### Matching a wanted elastic constant C44 within a set of crystals that contain palladium

Which of 11 crystals that contain palladium has an elastic constant C44 of 55 GPa, within 3 GPa? The elastic constant C44 is calculated for one candidate at a time with PET-OMat-S in UPET. The table below lists the volume per atom of each candidate, taken from previous calculations.

| candidate | volume per atom (Å³) |
|---|---|
| InNiAgPd (P3m1) | 16.7 |
| MnCo2Ni4Pd (P-4m2) | 11.6 |
| Co3Pd2 (P-3m1) | 12.8 |
| Au7Pd2Sn3 (P3m1) | 18.9 |
| MnFe3Ni3Pd (P4mm) | 12.1 |
| PdPt (P4/mmm) | 15.4 |
| CoPdRuSi6 (P3m1) | 14.7 |
| InPd4 (P-6m2) | 16.7 |
| GaAuPd2 (P4_2/mmc) | 15.9 |
| HfPd5 (F-43m) | 16.5 |
| Ni7Pd2Sn3 (P3m1) | 13.9 |

In earlier results for crystals that contain palladium, the volume per atom and the elastic constant C44 mostly move in opposite directions, so that a larger volume per atom tends to accompany a lower elastic constant C44. This informs the choice of candidate.

Calculation begins with InNiAgPd, which gives 43 GPa.

Being too low, the last result points to a smaller volume per atom. GaAuPd2, with 15.9 Å³, is calculated next and gives 56 GPa.

Since the value is sufficiently close to the target of 55 GPa, this is the crystal that was being looked for. The search required two runs.